Here we search for the biaxial strain in the (100) plane that gives NiPtSi2 (Pmc2_1) a volume per atom of 13.59 Å³, to within 0.03 Å³. The calculations are done with PBE, using VASP 6.6.1. To answer this, we work with a short list of settings: -3, -1.5, 0, +1.5 and +3 %. No other settings can be used for the runs.

The search starts at 0 %, where the result is 13.76 Å³. The value so far is too high. We know that stretching a crystal usually gives it more volume, so the next setting should lie on the side this points to. We try −3 %, which gives 13.39 Å³. If we draw a straight line through the last two results, it meets the target at roughly −1.4 %. We take the closest available setting, −1.5 %, and get 13.58 Å³. This is within the tolerance, so we stop. In total the search needed three runs.